Search among crystals that contain indium for a wanted effective hole mass

We searched 14 crystals that contain indium for one with an effective hole mass of 0.38 mₑ, within 0.06 mₑ, calculating the effective hole mass of each candidate in turn with PBE in CP2K. Before these calculations, the structures were relaxed with PBEsol.

Before the search began, we collected the minimum direct gap of each candidate from earlier calculations, as shown in the table.

| candidate | structure | minimum direct gap (eV) |
|---|---|---|
| Sc2InB2N5 | R-3m | 1.1 |
| BaAlInO4 | R3m | 2.2 |
| InAlN2 | R3m | 0.9 |
| AlGa2InO6 | P-3m1 | 2.3 |
| In2AuCl3 | P-3m1 | 1.3 |
| GaIn6P7 | R3m | 0.5 |
| InAlSb2 | Cm | 0.5 |
| Sc2AlInN4 | R-3m | 2.1 |
| Al2InB5N8 | I-4m2 | 3.1 |
| Al2Ga5InN8 | I-4m2 | 1.8 |
| Al2GaInP4 | P3m1 | 1.2 |
| GaIn2P3 | Cm | 0.8 |
| Li2ScInO4 | I-4m2 | 3.4 |
| NbInSn2O6 | P4/mmm | 1.4 |

Earlier results for crystals that contain indium showed that those with a larger minimum direct gap mostly had a larger effective hole mass, and this guided the choice of candidates.

The calculation for the first candidate, NbInSn2O6, gave 0.69 mₑ.

Since the value was too high, the next candidate had a smaller minimum direct gap. This was Sc2InB2N5, with a minimum direct gap of 1.1 eV, and it gave 0.61 mₑ.

The result was above the target, and we moved to a smaller minimum direct gap with InAlN2 (0.9 eV), which gave 0.35 mₑ.

This was the crystal we had been looking for, and the search ended there.